Screening of crystals that contain gallium for a target minimum direct gap

Among 9 crystals that contain gallium, a crystal with a minimum direct gap of 1.208 eV within 0.100 eV is sought. The minimum direct gap is calculated for one candidate at a time, with PBE in VASP 6.6.1. The volume per atom of each candidate is known from earlier calculations and is listed below.

```
candidate     structure  volume per atom (Å³)
Sc2GaInCd2O8       C2/m                13.341
TaGaO4         I4_1/amd                11.366
Al3GaIn4S12          R3                20.131
AlGa3As2P2         P3m1                22.227
LaGaSe3             R3c                32.514
BaLiGaF6           P312                15.256
Ga7As2P5            R3m                21.630
Al3GaP4           P-43m                20.869
GaIn5P6            P31m                25.418
```

For crystals that contain gallium, earlier results indicate that the minimum direct gap is mostly smaller where the volume per atom is larger. Candidates are chosen accordingly. The search starts with Al3GaP4, which gives 1.677 eV. With the result too high, AlGa3As2P2 is calculated next, as its volume per atom of 22.227 Å³ is larger. The value obtained is 0.785 eV. From a straight line through the two most recent points, a volume per atom of about 21.583 Å³ is expected to meet the target. Among those left, Ga7As2P5 (21.630 Å³) is nearest, and its result is 0.994 eV. The search is closed without a match. A volume per atom between 20.869 Å³ and 21.630 Å³ is called for by the results and the search rule, but none of the untried candidates lies in that interval. The nearest value was found for Ga7As2P5 (0.994 eV).